**Density among crystals of space group P-4m2 that contain tellurium**

Our aim was to find a candidate among 10 crystals of space group P-4m2 that contain tellurium with a density within 0.080 g/cm³ of 5.711 g/cm³. The calculations were done one crystal at a time in VASP 6.6.1 with PBEsol.

We already have the mean atomic mass for all candidates. It is given in the following table.

| candidate | mean atomic mass (u) |
|---|---|
| MgCoTe2 | 85 |
| NaCuHgTe2 | 108 |
| Zn4TeS3 | 61 |
| Al2TeC | 48 |
| MgFeTe2 | 84 |
| CuSbTe2 | 110 |
| Zn2BeHgTe4 | 106 |
| ZnCd3Te4 | 114 |
| CsKMgTe2 | 90 |
| KNaHgTe2 | 104 |

Our choice was guided by earlier results for crystals of space group P-4m2 that contain tellurium, where those with a higher mean atomic mass mostly also have a higher density.

1. We started with KNaHgTe2, which gives 4.723 g/cm³.
2. The value is below the target, so we picked ZnCd3Te4, which has a higher mean atomic mass (114 u). Its result is 5.819 g/cm³.
3. A straight line through the last two results puts the target at a mean atomic mass of about 113 u. Of the candidates left, CuSbTe2 comes nearest (110 u), and it gives 5.714 g/cm³.

This crystal fits the target of 5.711 g/cm³, and the search ends after three runs.